Finding the biaxial strain in the (0001) plane at which CaLiGaAs2 (P3m1) reaches a target maximum zone-centre phonon frequency without LO shift

The task is to find the biaxial strain in the (0001) plane at which CaLiGaAs2 (P3m1) has a maximum zone-centre phonon frequency without LO shift of 392.35 cm⁻¹, to within 2.00 cm⁻¹. Calculations with PBEsol, performed in VASP 6.6.1, provide the answer. Calculations can be carried out only at the following settings: -3.6, -2.4, -1.2 and 0 %.

We begin at 0 % and obtain 380.59 cm⁻¹. An extreme setting was tried first. Its result falls short of the target, which leaves settings on one side only. Next: -1.2 %, with 393.70 cm⁻¹. With this value the target of 392.35 cm⁻¹ is met within the tolerance, and the search is finished. Exactly 392.35 cm⁻¹ would be expected at about -1.08 %, by interpolation between the runs.